# Picking a crystal by maximum atomic spin moment from crystals that contain tantalum

I go through 11 crystals that contain tantalum one by one, calculating the maximum atomic spin moment with PBE in CP2K, until one is within 0.10 μB of 0.55 μB. Structure relaxation was done earlier, with PBEsol.

From earlier calculations I already have the density of states near the Fermi level of each candidate:

| candidate | structure | DOS within 0.2 eV of the Fermi level (states/eV per atom) |
|---|---|---|
| TaVCo2 | P4/mmm | 0.81 |
| TaRuGe2 | Heusler | 1.62 |
| TaCrC2 | P4/mmm | 0.41 |
| TaVO4 | Cmmm | 0.50 |
| Sr2TaFeO6 | P4/mmm | 0.25 |
| TaMn2Al | Heusler | 0.73 |
| TaFePb2O6 | P4/mmm | 0.24 |
| TaMnB2 | Amm2 | 0.46 |
| TaCr2AlSe6 | R3 | 0.38 |
| TaCo2 | cubic Laves | 1.33 |
| TaCrC2 | R-3m | 0.42 |

In earlier results for crystals that contain tantalum, densities of states near the Fermi level and maximum atomic spin moments mostly move in opposite directions, a higher density of states near the Fermi level with a smaller maximum atomic spin moment. That guides which candidate I try. For TaCr2AlSe6, the first candidate, the maximum atomic spin moment is 3.16 μB. Since the value is too high, I pick TaCo2, whose density of states near the Fermi level is higher at 1.33 states/eV per atom. Result: 0.36 μB. The result is too low. Next is TaVCo2, with a density of states near the Fermi level of 0.81 states/eV per atom, which is lower. It gives 0.48 μB. That is the one. I stop here.